Calculations with GPAW at the SCAN level are used to find the biaxial strain in its plane at which WMoTe2S2 (single layer) has an ionisation energy of 5.338 eV ± 0.003 eV. Crystal structures were relaxed with r2SCAN before these calculations. No runs are provided outside the set 0, +1, +2 and +3 %.

The search starts at 0 %, which gives 5.253 eV. +1 % is run second. The first run used an extreme setting and gave too low a value, which leaves only settings on one side. The value for +1 % is 5.292 eV. From the last two points, a straight line predicts the target at about +2.2 %. Running at +2 %, the nearest available value, gives 5.330 eV. The previous step was too small. Going further, to +3 %, gives 5.345 eV. The search ends without a match. The target 5.338 eV lies between the results for the adjacent settings +2 % and +3 %, and both are outside the tolerance. +3 % comes closest (5.345 eV). A straight line between the two results gives about +2.5 %.